The shear modulus of crystals that contain antimony and a search for a target value

This search covers 16 crystals that contain antimony. The target shear modulus is 31.1 GPa, with a tolerance of 2.0 GPa. One candidate at a time is calculated with PET-OMat-S, using UPET.

For each candidate, earlier calculations provide the volume per atom. The table collects these values.

```
candidate    structure  volume per atom (Å³)
Pt4Bi7Sb            R3                 26.20
GaSb             I-4m2                 24.24
In3SbAsP          Imm2                 30.73
Mg3Sb2           P-3m1                 26.55
GaPb2SbO6       P4/mmm                 13.04
AlIn4Sb2As3         Cm                 30.83
Co2SbAsSe2        P2_1                 17.17
GaAlSb2         Pmn2_1                 30.14
In4Sb3As         P-43m                 34.75
GaIn4Sb3P2         R3m                 31.01
AlGa2Sb2P         Imm2                 26.72
AlGa5Sb6            Pm                 30.05
Cd4Sb6ICl           C2                 34.60
Mg6SbAs3          R-3m                 25.25
AlIn4Sb5            Cm                 35.16
Ta3V3Sb2          Pmm2                 17.09
```

Within crystals that contain antimony, crystals with a larger volume per atom mostly show a lower shear modulus. This comes from earlier results. It guides which candidate we try.

First, AlIn4Sb2As3 is calculated. Its shear modulus is 24.2 GPa. The value lies below the target. So the next candidate should have a smaller volume per atom. We take AlGa5Sb6, whose volume per atom is 30.05 Å³. The result is 30.0 GPa. At 30.0 GPa, AlGa5Sb6 meets the target. This took two runs.